### Screening crystals that contain zirconium for a target formation energy

Calculations with PBEsol in VASP 6.6.1 were run on one candidate at a time to find which of 9 crystals that contain zirconium had a formation energy of −0.6375 eV/atom, within 0.0800 eV/atom.

For each candidate, mean nearest-neighbour distance was available from earlier calculations and is shown here.

| candidate | structure | mean nearest-neighbour distance (Å) |
|---|---|---|
| ZrNbMo2N4 | Cmmm | 2.1716 |
| ZrHfNbPb3O9 | P3m1 | 2.1255 |
| ZrMoTe8 | P422 | 2.8387 |
| ZrHf2Pb3O9 | P4/mmm | 2.2256 |
| ZrHfPb2O6 | P4/mmm | 2.2275 |
| ZrTaSi4 | P2 | 2.6013 |
| ZrTi5C2N2 | C2 | 2.0952 |
| Zr3NbC4 | Pm-3m | 2.3052 |
| Zr3NbWMoN6 | Cm | 2.1894 |

In earlier results for crystals that contain zirconium, a higher formation energy was mostly found where the mean nearest-neighbour distance was larger. This trend guided the search. ZrHfNbPb3O9 was calculated first and gave −2.4163 eV/atom. To bring the value up toward the target, ZrTaSi4 was taken next for its larger mean nearest-neighbour distance of 2.6013 Å. The result was −0.6161 eV/atom. The tolerance was met with this crystal, and the search ended.